### Searching crystals that contain chlorine for a given minimum direct gap

There are 15 candidates, all crystals that contain chlorine. The goal is a minimum direct gap of 1.52 eV, with a tolerance of 0.10 eV. Calculations use vdW-DF-cx in SIESTA, one crystal at a time. The formation energy of every candidate is known from earlier calculations. It is listed below.

```
candidate,structure,formation energy (eV/atom)
KPbCl3,cubic perovskite,-1.740
Ag3SCl,R3,-0.244
KCdCl3,cubic perovskite,-1.798
K4ZnHgCl8,Pm,-1.810
TiHgCl2O2,Pmm2,-1.830
TiCdCl2O2,Pmm2,-2.057
Sc2Br3Cl3,R3,-2.429
KAl2TlCl8,Cmmm,-1.825
Cs3BrCl2,Immm,-2.308
HfCl4,P2/c,-2.123
Rb4ZnHgCl8,Pm,-1.847
CdCl2,R-3m,-1.329
TiBN2Cl,I-4m2,-1.166
K3LaCl6,Fm-3m,-2.295
AlCl3,ReO3 type,-1.578
```

For crystals that contain chlorine, formation energy and minimum direct gap tend to move in opposite directions. Earlier results show a higher formation energy mostly paired with a smaller minimum direct gap. This steers the choice. The first candidate is HfCl4. Its minimum direct gap comes out at 3.85 eV. Too high. CdCl2, with a higher formation energy of −1.329 eV/atom, comes next. It yields 3.72 eV. The result is too high. Next is Ag3SCl, with a higher formation energy (−0.244 eV/atom). It gives 0.98 eV. This undershoots. The search turns to TiBN2Cl, whose formation energy is lower at −1.166 eV/atom. The result is 1.36 eV. The search is complete, with four runs made in total. It did not find the wanted crystal. Its formation energy should be between −1.329 eV/atom and −1.166 eV/atom, judging by the results and the search rule. The untried candidates all lie outside that range. TiBN2Cl's result of 1.36 eV was the closest.